The aim is to find, among 13 films with (11-20) faces, one with an ionisation energy of 3.1 eV (tolerance 0.1 eV). Each candidate is calculated in turn with TPSS in VASP. The geometries come from an earlier PBEsol relaxation.

From earlier calculations, the candidates have the following band gaps:

| candidate | crystal structure | film | band gap (eV) |
|---|---|---|---|
| GaIn4Sb2P3(11-20) | R3m | 6.4 Å | 0.413 |
| Al2PN(11-20) | R3m | 6.9 Å | 1.547 |
| Al5As2P3(11-20) | R3m | 7.9 Å | 1.303 |
| BN(11-20) | wurtzite | 12.7 Å | 4.163 |
| Pb2SeS(11-20) | P3m1 | 6.3 Å | 0.555 |
| GaAlP2(11-20) | P3m1 | 5.8 Å | 1.207 |
| Al3AsP2(11-20) | P3m1 | 9.8 Å | 0.938 |
| CsKPtC2(11-20) | – | 10 Å, Cs at the surface | 0.879 |
| InGaZnO4(11-20) | R3m | 8.3 Å | 1.545 |
| AlGaIn3As5(11-20) | R3m | 8.4 Å | 1.157 |
| AlGaO3(11-20) | R3m | 7.7 Å | 2.333 |
| KNaPtC2(11-20) | – | 10 Å, Na at the surface | 0.312 |
| Ag2IBr(11-20) | R3m | 8.9 Å | 1.904 |

Earlier results show that, for films with (11-20) faces, the ionisation energy is mostly higher when the band gap is larger. This guides which candidate comes next.

1. Starting with Ag2IBr(11-20), the ionisation energy comes out as 5.9 eV.
2. Since the value is too high, we pick KNaPtC2(11-20) with its smaller band gap (0.312 eV) and obtain 3.1 eV.

This lies close enough to the target of 3.1 eV, which makes this crystal the answer.